# Which of the films that contain sulfur meets a set electron affinity

The goal is an electron affinity of 2.23 eV, within 0.20 eV, among 10 films that contain sulfur. Each candidate is calculated in turn, using r2SCAN in GPAW 26.7.0.

Earlier calculations give the band gap of each candidate, listed below.

```
candidate       crystal structure    film  band gap (eV)
CuSiAsS(11-20)                R3m   7.5 Å           0.65
GeSnSeS(11-20)                R3m   4.0 Å           1.36
SnS2(110)                   I-42d   7.8 Å           2.01
K2S(111)             antifluorite  12.9 Å           2.56
Zr2HfS6(11-20)              P-3m1   9.4 Å           0.53
BaZrS3(100)                  Pnma   7.1 Å           1.98
Cd2SeS(100)                Pmn2_1   6.4 Å           1.99
MgS2(11-20)                  R-3m   7.9 Å           1.55
Ba2S3(110)                 I4_1md   8.3 Å           2.43
Rb2S(111)            antifluorite   9.0 Å           2.19
```

For films that contain sulfur, earlier results mostly pair a larger band gap with a smaller electron affinity. Candidates are picked with this in mind.

A first run on K2S(111) yields 0.77 eV. The value lies below the target. Next is BaZrS3(100), whose band gap of 1.98 eV is smaller, and it gives 4.22 eV. With the result too high, we turn to Ba2S3(110), which has a larger band gap (2.43 eV). Result: 2.14 eV. With this result, the crystal that was looked for is found after three runs.